# Searching crystals that contain boron for a crystal with a wanted effective electron mass

Using Quantum ESPRESSO with PBEsol, we calculate the effective electron mass of 11 crystals that contain boron, one at a time, until one reaches 0.326 mₑ within 0.020 mₑ. We start from the band gap of the candidates, as found in earlier calculations.

```
candidate	band gap (eV)
AlB2BiO6 (C2)	4.078
GaB2P3 (Imm2)	0.351
Sc5BN6 (P3m1)	1.606
Sc2GaInB2N6 (C2)	1.654
BAs (zinc blende)	1.083
BaAl2B2O7 (R32)	4.716
ScInBN3 (P3m1)	1.143
ScAl2B5N8 (Cm)	2.227
Al3Ga2B3N8 (Pm)	3.517
Ba2CaB2O6 (R-3m)	4.311
B12AsP (R3m)	2.497
```

For crystals that contain boron, earlier results suggest that the effective electron mass is mostly larger where the band gap is larger, and the search follows this trend. The first candidate is Sc2GaInB2N6, with an effective electron mass of 0.947 mₑ. To bring the value down, the search moves to a smaller band gap and takes GaB2P3 (0.351 eV), which gives 0.317 mₑ. The search ends here, since this crystal is the one that matches 0.326 mₑ.